**Pressure and the lattice parameter a of GeBiSbSe4 (I-4m2)**

This section asks one question. What pressure gives GeBiSbSe4 (I-4m2) a lattice parameter a of 5.60 Å, within 0.01 Å? Runs with r2SCAN in the unnamed code settle it. The available settings are 0, 1.5, 3, 4.5 and 6 GPa. No others can be used.

We start at 1.5 GPa. The result is 5.72 Å. The value so far is too high. It is known that pressure usually shortens the lattice parameters. The next run therefore used 4.5 GPa and gave 5.64 Å. The last two runs suggest, on a straight line, about 6.0 GPa. So the next run is at 6 GPa, the nearest setting. It gives 5.60 Å. The run at 6 GPa gives 5.60 Å, close enough to 5.60 Å. In total, three runs were needed.

The following table gives every run, in the order of calculation.

```
pressure (GPa)  a (Å)
1.5              5.72
4.5              5.64
6                5.60
```